## Pressure required for a given density of Mg3CdO4 (Pm-3m)

Problem: find the pressure at which the density of Mg3CdO4 (Pm-3m) reaches 5.133 g/cm³ within 0.008 g/cm³. The density is calculated with LDA in SIESTA 5.4.2. Only the settings 0, 1.5, 3, 4.5 and 6 GPa can be computed.

The search begins at 0 GPa, where the value obtained is 4.982 g/cm³. The current result is too low, and pressure raises the density. The search therefore moves to 1.5 GPa. Result: 5.027 g/cm³.

From the last two runs a linear estimate gives about 5.0 GPa, so the next run is at 4.5 GPa, the nearest setting to it. It returns 5.117 g/cm³. Right direction, insufficient step. Next run at 6 GPa: 5.157 g/cm³. The search ends without a setting within the tolerance. The neighbouring settings 4.5 GPa and 6 GPa give results on either side of 5.133 g/cm³. The nearest result is that of 4.5 GPa, 5.117 g/cm³. A straight line between the two results gives the target at approximately 5.1 GPa.

The table gives every run in order of execution.

| pressure (GPa) | density (g/cm³) |
|---|---|
| 0 | 4.982 |
| 1.5 | 5.027 |
| 4.5 | 5.117 |
| 6 | 5.157 |